Target: a longitudinal speed of sound of 5.2 km/s, within 0.1 km/s, among 10 crystals of space group Pm. Calculations run one candidate at a time, with SevenNet-l3i5 in SevenNet 0.13.0. Candidates with their known mean atomic mass:

```
candidate     mean atomic mass (u)
NiPd2RuSi4                      61
Si2GeSnO8                       31
ZrHf3Si2Ge2                    104
SrCaHf2O4F4                     52
CoAg4PdSn2                     104
NiPt3Si3Ge                     100
Co5Pd3                          77
Ga3In3TeSe5                     90
Fe2Te3S                         88
MnAl5Co2NiPt                    56
```

Guide for the choice: in earlier results for crystals of space group Pm, mean atomic mass and longitudinal speed of sound mostly move in opposite directions, a higher mean atomic mass with a lower longitudinal speed of sound. Starting with CoAg4PdSn2: 3.7 km/s. Since the value is too low, Co5Pd3 is tried next for its lower mean atomic mass of 77 u. It gives 5.2 km/s. Close enough to 5.2 km/s, so this crystal is the one looked for.